Dependence of the density of LiZnP (half-Heusler) on share of P replaced by As

The aim is the share of P replaced by As that brings the density of LiZnP (half-Heusler) to 4.135 g/cm³ within 0.050 g/cm³. The calculations use PBE in VASP. Calculations are available only at 0, 25, 50, 75 and 100 %.

At 100 %, the first calculation yields 4.592 g/cm³.

The first run sat at the edge of the available settings and exceeded the target. The search therefore moved inward to 75 %, where the result was 4.372 g/cm³.

From the last two runs, a linear estimate puts the target at about 48 %. The closest available setting is 50 %, which gives 4.135 g/cm³.

The result meets the target of 4.135 g/cm³ within the tolerance, ending the search after three runs.